The aim is to find the strain along [001] under uniaxial stress at which the transverse strain of TiO2 (rutile) reaches −0.410 %, within 0.050 %. This is determined by calculations with PBEsol in the unnamed code. Calculations are available only at the following settings: -1.5, -0.75, +0.75 and +1.5 %.

An initial calculation at +0.75 % yields −0.258 %. The present value is too high. As a crystal that is stretched in one direction usually shrinks across it, the appropriate next setting is +1.5 %. The calculation at this setting gives −0.515 %. No available setting reproduces −0.410 % within the tolerance. The neighbouring settings +0.75 % and +1.5 % bracket the target, and the better of them, +1.5 %, gives −0.515 %. A straight line through both results reaches the target at approximately +1.19 %.